## In search of the right pressure: the lattice parameter a of GaInBi2O6 (P-6m2)

At which pressure does the lattice parameter a of GaInBi2O6 (P-6m2) reach 3.697 Å, within 0.002 Å? Calculations with PET-OMat-S in UPET are used to answer this question. Within this study, a crystal can be computed at 0, 1.5, 3 and 4.5 GPa only.

The search begins at 0 GPa, where the result is 3.711 Å. It is well established that pressure usually shortens the lattice parameters. As the current result was too high, the setting 3 GPa was the sensible next choice, and it returned 3.684 Å. A linear estimate from the two most recent results points to roughly 1.6 GPa. The closest setting that can be used is 1.5 GPa, and it yields 3.697 Å. This satisfies the requirement. The setting 1.5 GPa gives 3.697 Å, close enough to 3.697 Å, after three runs.